## Pressure needed for a given lattice parameter c in Nb2AsP (Pc)

Nb2AsP (Pc): the pressure that gives a lattice parameter c of 6.24 Å within 0.01 Å is sought. Each run uses PBE in CP2K. Only 0, 3, 6 and 12 GPa are open for calculation.

At 0 GPa the result is 6.28 Å. As pressure usually shortens the lattice parameters, a value that is too high calls for a step toward 6 GPa. That run gives 6.19 Å.

Straight-line estimate: 2.7 GPa. Next run at 3 GPa, the nearest available, returns 6.24 Å. That meets the target of 6.24 Å within tolerance. Search closed after three runs.